Let me now determine at which share of Si replaced by Ge the mean nearest-neighbour distance of SiO2 (Fd-3m) equals 1.6219 Å to within 0.0040 Å. I calculate it with PBE, running VASP. For this question I work with the settings 0, 25, 50, 75 and 100 % only, because those are the ones at which a run can be done.

The first run, at 75 %, gives 1.6822 Å. The value is too high. With only one run I cannot yet tell in which direction to move, so I make a second run at 100 %, which gives 1.7311 Å.

A linear estimate based on the last two runs points to about 44 %. At 50 %, the nearest available setting, the result is 1.6352 Å. I have not gone far enough yet, although the direction is right. At 25 % I get 1.6246 Å. The result lies within the tolerance of the target, so I am done after four runs.